Screening films that contain chromium by surface energy

The question here is which of 11 films that contain chromium has a surface energy of 0.70 J/m², within 0.08 J/m². The surface energy is calculated one candidate at a time with MACE-MPA-0 in MACE 0.3.16. For each candidate, the mean nearest-neighbour distance has been calculated before, and the values are given in the table below.

| candidate | crystal structure | film | mean nearest-neighbour distance (Å) |
|---|---|---|---|
| CrSb2(101) | I4/mcm | 6.5 Å | 2.74 |
| Cr2AlCo(110) | F-43m | 4.0 Å | 2.37 |
| CrAgTe2(11-20) | R3m | 8.2 Å | 2.69 |
| CrPtSb2(10-10) | P-3m1 | 3.6 Å | 2.71 |
| TiCr2WC2(110) | P4mm | 4.3 Å | 1.97 |
| CrCo2Si(110) | Heusler | 5.9 Å | 2.39 |
| CrBe2(10-10) | P6_3/mmc | 10.9 Å | 2.17 |
| CrP(010) | Pnma | 9.1 Å | 2.30 |
| Cr2MoSi6(001) | C222 | 12.9 Å | 2.48 |
| CrB4(110) | Immm | 9.7 Å | 1.79 |
| TiCrSi2(100) | Imm2 | 4.4 Å | 2.38 |

Among films that contain chromium, the surface energy has mostly been found to decrease as the mean nearest-neighbour distance becomes larger in earlier results, so this helped decide which candidate to try next.

CrP(010) is calculated first, with a result of 1.93 J/m². The result lies above the target, so CrPtSb2(10-10) is tried next, as its mean nearest-neighbour distance is larger (2.71 Å). It gives 0.67 J/m². After two runs, CrPtSb2(10-10) is found to meet the target, with 0.67 J/m².